Candidates: 9 films with (110) faces. Target ionisation energy 5.3 eV ± 0.1 eV. One calculation per candidate, PBEsol+D3(BJ), GPAW. Input structures: relaxed with r2SCAN.

Known values of band gap from previous calculations, per candidate:

```
candidate	crystal structure	film	band gap (eV)
Ga2SeS(110)	Pmn2_1	10.4 Å	1.420
CdGeAs2(110)	I-42d	8.4 Å	0.632
Rb2SiF6(110)	Fm-3m	11.9 Å	6.663
MgTe(110)	rock salt	4.2 Å	1.544
SrCaPCl(110)	P4/mmm	12.1 Å	0.722
CuBr(110)	zinc blende	4.0 Å	1.419
GaAs(110)	zinc blende	6.0 Å	0.274
CsKF2(110)	P4/mmm	11.4 Å	4.545
InSb(110)	zinc blende	13.8 Å	0.467
```

Guide for the search: in earlier results for films with (110) faces, ionisation energy mostly rises with band gap, a larger band gap going with a higher ionisation energy. CuBr(110) first. Result 4.7 eV. Below target, so larger band gap next: MgTe(110), band gap 1.544 eV, gives 5.0 eV. To bring the result up, CsKF2(110) is calculated next, with a larger band gap of 4.545 eV. It gives 5.3 eV. This is the crystal sought. Search closed.